Finding the pressure that gives PbO2 (rutile) a chosen lattice parameter a

Our target is a lattice parameter a of 4.93 Å for PbO2 (rutile), with a tolerance of 0.01 Å. The setting we vary is the pressure, and each run uses WC in SIESTA. The workflow can run calculations only at 0, 1.5, 3 and 6 GPa.

At 3 GPa, the first calculation gives 4.99 Å. So far the result is too high, and pressure usually shortens the lattice parameters. The search therefore moves to 6 GPa, on the side that corrects this, and obtains 4.94 Å. That is close enough to 4.93 Å to fall within the tolerance, and the search stops after two runs.